Matching a wanted electron affinity within a set of single layers

Which of 11 single layers has an electron affinity of 3.3 eV, within 0.1 eV? The electron affinity is calculated for one candidate at a time with HSE06 in VASP. The geometries were not optimised in these runs but taken from relaxations performed with PBEsol.

The band gap of each candidate is known from earlier calculations and is listed below.

| candidate | band gap (eV) |
|---|---|
| Zr2TiS6 | 1.384 |
| NbI2O | 1.896 |
| MgTiO3 | 5.101 |
| CrAlBr6 | 3.325 |
| Bi2PICl2 | 1.899 |
| NbReW2S8 | 1.619 |
| Na2ReI3Br3 | 2.545 |
| Zr2TiSnSe3S5 | 0.637 |
| ZnCl2 | 6.279 |
| CdBr2 | 4.644 |
| AlBAs2 | 2.205 |

Previous calculations on single layers show that a smaller electron affinity is mostly found together with a larger band gap. The next candidate is chosen with this in mind.

For the first candidate, Zr2TiSnSe3S5, the electron affinity comes out as 5.7 eV. Being too high, the last result points to a larger band gap. CrAlBr6, with 3.325 eV, is calculated next and gives 4.3 eV. A linear estimate places the target at a band gap of about 5.245 eV. The closest remaining choice, MgTiO3 with 5.101 eV, returns 1.1 eV. Being too low, the last result points to a smaller band gap. CdBr2, with 4.644 eV, is calculated next and gives 3.4 eV. This is the crystal that was sought, and the search ends here.